### Which of the films with (001) faces that contain nitrogen has the wanted density of states near the Fermi level

Which of 8 films with (001) faces that contain nitrogen has a density of states near the Fermi level of 0.40 states/eV per atom, within 0.01 states/eV per atom? Calculations in the unnamed plane-wave code with PBE answer this, one candidate after another.

The following table lists the mean nearest-neighbour distance of the candidates. Each value is taken from earlier calculations.

```
candidate      crystal structure    film  mean nearest-neighbour distance (Å)
Ti2N(001)                 rutile   6.1 Å                                 1.98
TiN(001)               rock salt   8.5 Å                                 2.04
HfVN2(001)                  Pmmn  10.2 Å                                 2.13
ZrHfN2(001)                 Pmmn   5.5 Å                                 2.20
HfN(001)               rock salt   6.8 Å                                 2.21
Ti6CN5(001)                 Cmmm  19.2 Å                                 2.10
HfTiN2(001)                 Pmmn  15.8 Å                                 2.18
Hf2TiCN2(001)             I4/mmm   6.9 Å                                 2.18
```

Earlier results for films with (001) faces that contain nitrogen show a pattern. Those with a larger mean nearest-neighbour distance mostly have a lower density of states near the Fermi level. This guides our choice among them.

1. The first candidate is HfN(001). Its density of states near the Fermi level comes out at 0.34 states/eV per atom.
2. The value is too low. We therefore choose a crystal with a smaller mean nearest-neighbour distance. That crystal is HfTiN2(001), with 2.18 Å. It gives 0.39 states/eV per atom.

HfTiN2(001) gives 0.39 states/eV per atom, which is close enough to 0.40 states/eV per atom. The search took two runs.